Task: among 8 crystals of space group Cmme that contain oxygen, find one with a band gap of 0.43 eV, within 0.06 eV. I compute one candidate at a time, using PBEsol in the unnamed plane-wave code.

I start from the mean nearest-neighbour distances calculated earlier for each candidate.

| candidate | mean nearest-neighbour distance (Å) |
|---|---|
| InCuO | 1.99 |
| NaAuO | 2.06 |
| LiCuO | 1.82 |
| InAgO | 2.15 |
| AgAuO | 2.03 |
| InAuO | 2.12 |
| Na4TiP2O9 | 1.78 |
| InAg3O2 | 2.09 |

My choice follows earlier results for crystals of space group Cmme that contain oxygen, in which the band gap is mostly smaller where the mean nearest-neighbour distance is larger. I begin with InAg3O2 and get a band gap of 0.00 eV. Too low a result was obtained, and the next candidate, AgAuO, was picked for its smaller mean nearest-neighbour distance of 2.03 Å. Its result is 0.39 eV. That is the crystal sought. I needed two runs to find it.